**Finding the pressure that gives YAl2InN4 (Pmmm) a chosen minimum direct gap**

The aim is a minimum direct gap of 2.56 eV for YAl2InN4 (Pmmm), within 0.02 eV, and the setting to vary is the pressure. Each run is an HSE06@PBE calculation in GPAW. Before these calculations, the structures had been relaxed with another method, namely PBEsol. I can only run the calculation at 0, 2.5, 5 and 7.5 GPa, so I will restrict the search to these settings.

At 0 GPa I obtain 2.35 eV. My first run used a setting at one end of the range, and the value came out too low. That leaves settings on one side only, so I try 5 GPa next, which gives 2.56 eV. That is within the tolerance, so I stop here.